Screening films with (11-20) faces for a chosen ionisation energy

With PBE in VASP 6.6.1, the ionisation energy of 13 films with (11-20) faces is calculated in turn to find one within 0.040 eV of 5.188 eV. Relaxation of the structures was done separately, with PBEsol. Earlier calculations give the band gap of each candidate:

\begin{tabular}{lrrr}
\hline
candidate & crystal structure & film & band gap (eV) \\
\hline
LiGaO2(11-20) & R-3m & 4.4 Å & 2.019 \\
CdHg2S3(11-20) & P3m1 & 4.2 Å & 1.487 \\
NiPtTe2(11-20) & R3m & 3.9 Å & 0.220 \\
MgGeN2(11-20) & P3m1 & 9.6 Å & 0.800 \\
Cd2HgTe2Se(11-20) & P3m1 & 6.7 Å & 1.195 \\
In2SbN(11-20) & R3m & 3.9 Å & 0.970 \\
InCuSeS(11-20) & P3m1 & 8.0 Å & 0.584 \\
Ga5Sb3As2(11-20) & R3m & 8.4 Å & 0.721 \\
B2PN(11-20) & R3m & 8.7 Å & 0.192 \\
Si3Sn(11-20) & R3m & 8.1 Å, H-capped & 1.167 \\
In2CS(11-20) & P3m1 & 7.6 Å & 0.513 \\
CdSiN2(11-20) & R3m & 7.8 Å & 0.545 \\
AlAgTe2(11-20) & P3m1 & 4.4 Å & 2.269 \\
\hline
\end{tabular}

The choice is guided by earlier results for films with (11-20) faces: where the band gap is larger, the ionisation energy is mostly higher as well. The search starts with In2CS(11-20): 4.899 eV. The value is too low, so Si3Sn(11-20) is tried next for its larger band gap of 1.167 eV. It gives 4.671 eV. Si3Sn(11-20) does not follow the rule of thumb: its result is further from the target. Other factors besides the band gap play a part, and the search continues. To bring the result up, a candidate with a larger band gap is needed. The next calculation is for AlAgTe2(11-20), with a band gap of 2.269 eV, and gives 5.550 eV. Through the last two results, a straight line meets the target near a band gap of 1.815 eV. LiGaO2(11-20), with 2.019 eV, is closest of those left and gives 5.463 eV. The last two results, joined by a straight line, suggest a band gap of about 1.229 eV. Among the rest, Cd2HgTe2Se(11-20) (1.195 eV) is nearest. It gives 5.189 eV. This crystal is the one looked for, found after five runs.